# Adjustment of the density of ScAl2GaO6 (R3) by biaxial strain in the (0001) plane

This entry records the search for the biaxial strain in the (0001) plane at which the density of ScAl2GaO6 (R3) reaches 4.52 g/cm³, within 0.01 g/cm³. Each run is a PBEsol calculation performed in VASP 6.6.1. Calculations are available only at the following settings: -2, -1, 0, +1 and +2 %.

A first calculation at 0 % returns 4.64 g/cm³. So far the result is too high. It is known that stretching a crystal usually lowers its density. The search therefore moves to +2 %, which yields 4.52 g/cm³. The deviation from the target is within the tolerance, and the search stops here.